Which biaxial strain in the (0001) plane gives the target density in Sc2Ge2Se2S3 (P3m1)

The question is what biaxial strain in the (0001) plane brings the density of Sc2Ge2Se2S3 (P3m1) to 4.119 g/cm³, give or take 0.005 g/cm³. It is settled by r2SCAN+rVV10 calculations in the unnamed code. Calculations are limited to -1, -0.5, 0, +0.5 and +1 %.

At 0 %, the first calculation gives 4.170 g/cm³.
The value so far is too high. Since stretching a crystal usually lowers its density, the next setting is +0.5 %, on the side this points to. It gives 4.143 g/cm³.
A straight line through the last two runs reaches the target at about +0.94 %. The nearest available setting, +1 %, gives 4.116 g/cm³.
This lies close enough to the target of 4.119 g/cm³, and the search stops after three runs.